## CuAg2C3S3N3 (Cm): finding the right share of S replaced by Se for a target mean nearest-neighbour distance

Task: tune the share of S replaced by Se until CuAg2C3S3N3 (Cm) has a mean nearest-neighbour distance of 1.541 Å, within 0.002 Å. All runs are PBEsol in VASP 6.6.1. The available settings are limited to 0, 33.3, 66.7 and 100 %, and the answer must be sought among these.

Starting point 33.3 %, result 1.526 Å. That falls short, but one run isn't enough to pick a direction. At 66.7 % we get 1.542 Å. This falls within the tolerance of the target, and the search ends after two runs.